We search 11 crystals of space group R-3m for a minimum direct gap of 2.3 eV. The tolerance is 0.1 eV. Candidates are calculated one at a time with RPBE in GPAW. The atomic positions and cells had already been relaxed with PBEsol. The table gives the known mean atomic mass of each candidate:

<table>
<tr><th>candidate</th><th>mean atomic mass (u)</th></tr>
<tr><td>LiRhO2</td><td>35.5</td></tr>
<tr><td>Zn2AlGa3O8</td><td>35.4</td></tr>
<tr><td>MgZnO2</td><td>30.4</td></tr>
<tr><td>Ca2IN</td><td>55.3</td></tr>
<tr><td>K4ZnAs2</td><td>53.1</td></tr>
<tr><td>LiSbS2</td><td>48.2</td></tr>
<tr><td>NaInCl4</td><td>46.6</td></tr>
<tr><td>AlCuO2</td><td>30.6</td></tr>
<tr><td>CuScO2</td><td>35.1</td></tr>
<tr><td>SiGe5N8</td><td>35.9</td></tr>
<tr><td>RhAgO2</td><td>60.7</td></tr>
</table>

Earlier results for crystals of space group R-3m show a trend. Those with a higher mean atomic mass mostly have a smaller minimum direct gap. We use this to guide the choice.

First candidate: LiSbS2, with a minimum direct gap of 1.0 eV.

Too low. The next choice is AlCuO2, whose mean atomic mass is lower, at 30.6 u. Its result is 2.6 eV.

Linear estimate from the last two results: mean atomic mass about 33.9 u. Closest remaining candidate CuScO2 (35.1 u) gives 2.3 eV.

The target was 2.3 eV. This crystal meets it, so the search stops here.